For YPtSb (half-Heusler), find the pressure that gives a mean nearest-neighbour distance of 2.811 Å, to within 0.001 Å. You compute each setting with PBEsol in VASP. For this task, you pick your runs from 0, 0.5, 1, 1.5 and 2 GPa and from nothing else.

The first run, at 0 GPa, gives 2.827 Å. The current value is too high. From physics we know that pressure usually brings the atoms closer together, so 0.5 GPa is the sensible next choice. It yields 2.823 Å.

From a linear estimate, the target lies at about 2.00 GPa. You run the nearest setting, 2 GPa, which gives 2.811 Å. This lies within the tolerance, so the search stops.

Here are all the runs so far, listed in the order in which they were done.

| pressure (GPa) | mean nearest-neighbour distance (Å) |
|---|---|
| 0 | 2.827 |
| 0.5 | 2.823 |
| 2 | 2.811 |